## Search over the biaxial strain in the (111) plane for a target strain normal to the plane of Nb3Si (Pm-3n)

We searched for the biaxial strain in the (111) plane that brought the strain normal to the plane of Nb3Si (Pm-3n) to -1.022 %, within 0.200 %, using PET-OMat-S calculations performed with UPET. The grid of settings comprised -2.4, -1.2, +1.2 and +2.4 % only.

The initial setting was -2.4 %, giving 2.286 %.

The run so far had given a value that was too high. The next setting, +1.2 %, was taken on the side indicated because a crystal that is stretched in a plane usually gets thinner across it. It yielded -1.149 %. This agreed with the target of -1.022 % within the tolerance, and no more runs were needed after two runs.